This entry finds the share of Mg replaced by Zn at which the volume per atom of Mg2TeS (P3m1) reaches 24.020 Å³, within 0.200 Å³. Calculations with PET-OMAD-S in UPET supply each value. Runs are possible at 0, 33.3, 66.7, 83.3 and 100 % only.

The initial setting is 0 %, and the result is 27.498 Å³. The first result, from a setting at the end of the range, lies above the target. The remaining settings all lie on one side, and the search picks 66.7 % from them. This run returns 24.774 Å³. A straight line through the last two runs reaches the target at about 85 %. The nearest available setting is 83.3 %, and it gives 24.143 Å³. This meets the target: 83.3 % gives 24.143 Å³, after three runs.